At what strain along [0001] under uniaxial stress does the minimum direct gap of ZnS (P6_3mc) reach 2.678 eV, within 0.006 eV? Calculations with r2SCAN in VASP 6.6.1 were used to find out. Bear in mind that we can only look at -1, 0, +1 and +2 %, since those are the settings for which runs can be done here.

Starting from +2 %, the first result is 2.621 eV. The first run sat at one end of the available settings and its value came out too low. That leaves only the settings on one side, so the next run uses +1 %, which gives 2.682 eV. That is close enough to the target of 2.678 eV, and the search ends. To hit 2.678 eV exactly, interpolation between the runs suggests a setting of about +1.07 %.